We're looking among 11 crystals of space group R-3m for one with a maximum zone-centre phonon frequency without LO shift of 792.7 cm⁻¹, to within 30.0 cm⁻¹. We work through them one by one, using PBEsol in Quantum ESPRESSO. Here is the volume per atom of each candidate, from earlier calculations:

| candidate | volume per atom (Å³) |
|---|---|
| Al4InN5 | 9.1 |
| HfZnN2 | 11.0 |
| LiAgH2 | 9.1 |
| Al3NO3 | 9.1 |
| MgZnS2 | 22.5 |
| Na2IF | 22.1 |
| KYO2 | 15.7 |
| CsKCl2 | 35.2 |
| KYTe2 | 34.2 |
| Cs2MgS2O6 | 16.6 |
| CaMgO2 | 11.4 |

So to pick the next candidate, we lean on what earlier results show for crystals of space group R-3m: those with a larger volume per atom mostly have a lower maximum zone-centre phonon frequency without LO shift.

First up is CsKCl2: 141.2 cm⁻¹.

Too low. Next is KYO2, whose volume per atom is smaller at 15.7 Å³, and it gives 471.5 cm⁻¹.

This is too low. A crystal with a smaller volume per atom is next. This is Al4InN5, with a volume per atom of 9.1 Å³. It gives 786.6 cm⁻¹.

So this is the crystal we were looking for.